A volume per atom of 13.9 Å³, to within 0.5 Å³, is wanted from among 10 crystals that contain cadmium. The volume per atom is worked out in SIESTA with WC, one crystal at a time. The candidates, with their known mean atomic mass:

| candidate | structure | mean atomic mass (u) |
|---|---|---|
| CdO | P4_2/mnm | 64 |
| MgCdSi2As4 | I-4 | 62 |
| MnCd4S5 | R3m | 66 |
| ZnCd3Se4 | P3m1 | 90 |
| Mg3CdSe4 | P-43m | 63 |
| ZrHfCd2O6 | P4/mmm | 59 |
| Cd4PbS5 | C2/m | 82 |
| MgZnCdSe3 | P3m1 | 73 |
| Hf2ZnCdO6 | R3 | 63 |
| ZnCdO2 | Pmc2_1 | 52 |

Earlier results suggest a rule for crystals that contain cadmium. Those with a higher mean atomic mass mostly show a larger volume per atom, and the next candidate is picked accordingly. The first candidate is MnCd4S5, with a volume per atom of 24.3 Å³. That is too high, so next comes a crystal with a lower mean atomic mass: ZrHfCd2O6, at 59 u. It gives 13.6 Å³. This is the crystal that was looked for, so the search ends here.